I look for an electron affinity of 3.757 eV, within 0.080 eV, among 12 films with (010) faces. The calculations are done with PBEsol in VASP, one crystal at a time.

Here is the band gap of each candidate, as found in earlier calculations.

| candidate | crystal structure | film | band gap (eV) |
|---|---|---|---|
| Al3Ga2InN6(010) | Cm | 14.4 Å | 2.13 |
| Na2CdSnSe4(010) | C2/m | 8.0 Å | 1.51 |
| RbBSe3(010) | P2_1/c | 12.3 Å | 1.67 |
| Mg4ZnO5(010) | Immm | 4.2 Å | 2.65 |
| Al2B2PN3(010) | Cm | 4.0 Å | 0.57 |
| ScInN2(010) | Cm | 8.9 Å | 1.27 |
| AlGaSe3(010) | Cm | 5.7 Å | 0.90 |
| Al2In2PN3(010) | Cm | 3.5 Å | 1.99 |
| Mg4TeSe3(010) | Cm | 8.6 Å | 2.60 |
| ZnHg2Te2S(010) | Imm2 | 6.6 Å | 0.54 |
| Zn3CdO4(010) | Cm | 6.6 Å | 1.13 |
| Cd2Pb3Se5(010) | C2/m | 9.0 Å | 0.86 |

For films with (010) faces, I know from earlier results that the electron affinity mostly falls as the band gap rises. Where I need a smaller electron affinity, I pick a candidate whose band gap is larger.

My first choice is RbBSe3(010), with a result of 2.131 eV.

That is too low, so I turn to a crystal with a smaller band gap: ZnHg2Te2S(010), at 0.54 eV. It gives 4.319 eV.

Drawing a straight line through the two latest points, I expect the target at a band gap of about 0.83 eV. I take Cd2Pb3Se5(010), at 0.86 eV, the nearest one left, and obtain 3.772 eV.

That is within the tolerance, so this is the crystal I was looking for.